Finding the biaxial strain in the (10-10) plane that gives Ru (hcp) the mean nearest-neighbour distance I want

To find the biaxial strain in the (10-10) plane at which Ru (hcp) has a mean nearest-neighbour distance of 2.71 Å (within 0.01 Å), I ran a series of EAM calculations with LAMMPS 22 Jul 2025. We can run the calculation at -3, -1.5, 0, +1.5 and +3 % and at no other setting.

The first run, at 0 %, gives 2.65 Å. At this point the result is too low. We know that stretching a crystal usually moves its atoms apart, so the search moves to +1.5 %, and that run gives 2.69 Å.

The last step went the right way but not far enough, so the next run is further on at +3 %, giving 2.71 Å. That falls within the tolerance, so no further runs are needed.